### The density of states near the Fermi level of crystals of space group R-3m that contain sulfur: a search for a wanted value

We now ask which of 8 crystals of space group R-3m that contain sulfur has a density of states near the Fermi level of 0.379 states/eV per atom, within 0.010 states/eV per atom. The density of states near the Fermi level is calculated with PBEsol in VASP 6.6.1, one candidate at a time.

Before starting, it helps to recall the volume per atom of the candidates, known from earlier calculations:

```
candidate  volume per atom (Å³)
Bi4S3                     27.36
Fe2Ni3S2                  12.63
Sc2Ni3S2                  14.53
Sc2AsS                    18.50
Co3Pb2S2                  16.11
Co3Sn2S2                  14.98
Co3Ge2S2                  13.19
Ta2CS                     13.50
```

In earlier results for crystals of space group R-3m that contain sulfur, crystals whose volume per atom is larger mostly have a density of states near the Fermi level that is lower. This gives us a reasonable order in which to try the candidates. The calculation for Co3Ge2S2 comes first and gives 0.627 states/eV per atom. The result is above the target. We therefore choose a candidate with a larger volume per atom, namely Co3Pb2S2 at 16.11 Å³, and obtain 0.609 states/eV per atom. That lies above the target, so we look for a larger volume per atom. The choice is Sc2AsS, whose volume per atom is 18.50 Å³, and the result is 0.374 states/eV per atom. That matches the target of 0.379 states/eV per atom, so this is the crystal we wanted, and the search is complete after three runs.